Out of 12 crystals that contain silver, which one comes to a density of 12.5 g/cm³, within 0.2 g/cm³? We check the candidates one after another with PET-OMat-S in UPET.

Here is the known mean atomic mass for each candidate:

```
candidate	mean atomic mass (u)
CuAgHgGeS4 (Ama2)	72
AgP2 (P2_1/c)	57
Hf2Ag (Cmcm)	155
In2Cu3Ag3 (Pmm2)	93
Cu2AgSn (Pmmn)	88
Al8Ag2PtRu (C2)	61
TlAgSn2P4 (I-4)	84
Co3Ag (Cu3Au type)	71
Li3AgPCl (R3m)	33
NiAgO2 (R-3m)	50
KAg (P4/mmm)	73
CuAgCl2 (P3m1)	61
```

Earlier results for crystals that contain silver offer a useful guide: those with a higher mean atomic mass mostly have a higher density as well.

Our first calculation, for CuAgHgGeS4, gives 5.3 g/cm³.

The value lies below the target. A crystal with a higher mean atomic mass should help, so Hf2Ag (155 u) is next, giving 12.6 g/cm³.

With this result, the search is over: this is the crystal we wanted, found after two runs.